### Search among crystals that contain tantalum for a target mean nearest-neighbour distance

Objective: identify which of 9 crystals that contain tantalum has a mean nearest-neighbour distance of 2.016 Å, within 0.030 Å. The mean nearest-neighbour distance is calculated for one candidate at a time with CHGNet 0.3.0 in the chgnet package.

Candidates and their known mean atomic mass:

| candidate | structure | mean atomic mass (u) |
|---|---|---|
| TaW | Cmmm | 182.4 |
| TaNb3Co8 | R3m | 77.6 |
| Ta4NbN5 | Amm2 | 88.7 |
| TiTaNbC3 | I4mm | 59.6 |
| TaAlO4 | R-3m | 45.3 |
| TaIrO4 | Cmmm | 72.9 |
| HfTaSi | Amm2 | 129.2 |
| TiTaC2 | R-3m | 63.2 |
| Ta2Cd2O7 | Fd-3m | 63.5 |

The choice is guided by earlier results for crystals that contain tantalum: in these, the mean nearest-neighbour distance is mostly larger where the mean atomic mass is higher. For HfTaSi, the first crystal calculated, the mean nearest-neighbour distance comes out as 2.755 Å. Since the value exceeds the target, the search moves to a lower mean atomic mass. TaAlO4, at 45.3 u, gives 2.021 Å. The search is complete: the crystal sought has been identified after two runs.